Among 13 crystals that contain aluminium, we searched for one with an effective electron mass of 0.23 mₑ, within 0.04 mₑ, calculating one candidate at a time with GPAW 26.7.0 at the PBEsol level.

Table entries below give the minimum direct gap of each candidate as known from earlier calculations.

```
candidate    structure  minimum direct gap (eV)
AlBSbP            P3m1                    1.144
Na3AlGeSe         Ima2                    0.689
Al4SeC2S           I-4                    1.357
La2ScAlO6        P-6m2                    3.334
AlInAs2         Pmn2_1                    0.594
AlAgS2           I-42d                    1.786
TaAlO4            P2_1                    3.057
Al2In3SbAs4         Cm                    0.311
ScAl2In3N6        P3m1                    0.772
LuScAl2O6        P-3m1                    4.043
La3Al3N2O6          Cm                    2.506
AlGa4SbAs4          Cm                    0.373
Al4As3P           Pmm2                    1.298
```

In earlier results for crystals that contain aluminium, crystals with a larger minimum direct gap mostly had a larger effective electron mass as well, which guides the selection here.

For the first candidate, AlGa4SbAs4, the calculation gives 0.04 mₑ. The value lies below the target, and the next candidate, ScAl2In3N6, has a larger minimum direct gap of 0.772 eV. It yields 0.17 mₑ. On a linear estimate, the target should be met at a minimum direct gap near 0.956 eV. AlBSbP, with a minimum direct gap of 1.144 eV, is the nearest of the remaining crystals and gives 0.26 mₑ. The search therefore ends with this crystal, which is the one that was sought.